Here I determine, with PBE calculations in VASP 6.6.1, the pressure at which LaRu3Si2 (P6/mmm) has a density of 8.55 g/cm³ within 0.03 g/cm³. I can give results for 0, 4, 8 and 12 GPa only, since these are the settings at which runs are possible.

The run at 0 GPa comes first and gives 8.18 g/cm³. So far the result is too low, and pressure raises the density. I therefore tried 4 GPa next and got 8.37 g/cm³. A linear estimate gives about 7.8 GPa. The nearest setting to that is 8 GPa, where the result is 8.54 g/cm³. This result is within the tolerance, which ends the search after three runs.